# Finding the share of Fe replaced by Ru that gives NbFeSb (half-Heusler) the wanted volume per atom

Goal: find the share of Fe replaced by Ru that brings the volume per atom of NbFeSb (half-Heusler) to 18.63 Å³ within 0.10 Å³, using PBEsol calculations in VASP. I can run the calculation at 0, 25, 50, 75 and 100 % and at no other setting.

Starting point: 0 %, with a result of 17.01 Å³. I began at one end of the available settings. The value was too low, so the only settings left to try were on one side, and I continued with 50 %. It gave 18.10 Å³. From the last two runs, a linear estimate points to about 74 %, so I chose 75 % as the nearest available setting. It gives 18.61 Å³. This value is acceptable, and I stopped the search.